At which strain along [110] under uniaxial stress does the volume per atom of TiTaNbC3 (I4mm) reach 10.970 Å³, within 0.008 Å³? Calculations with PBE in VASP answer this. Calculations can be done at -1, -0.5, 0, +0.5 and +1 % and at no other setting.

The first run, at 0 %, gives 10.928 Å³.

It is known that stretching a crystal usually gives it more volume. With the current value too low, the search continues at +0.5 %, which yields 10.966 Å³. With this value the target of 10.970 Å³ is met, and no further run is needed.